# Finding the strain along [001] under uniaxial stress at which Al2CoCu (P4/mmm) has the wanted density

The question for Al2CoCu (P4/mmm) is at which strain along [001] under uniaxial stress its density reaches 5.93 g/cm³, within 0.01 g/cm³. We answer it with MACE-MPA-0 calculations in MACE 0.3.16. We can run the calculation at -3, -1.5, 0, +1.5 and +3 %, but not at settings between these values.

The search begins at 0 %, with a result of 5.97 g/cm³.

Our current value was too high. Physics helps here: stretching a crystal usually lowers its density. That fixes the side of the next setting, +3 %, and the run there gave 5.93 g/cm³.

This is within the tolerance. The search ends at +3 %, with 5.93 g/cm³, after two runs in total.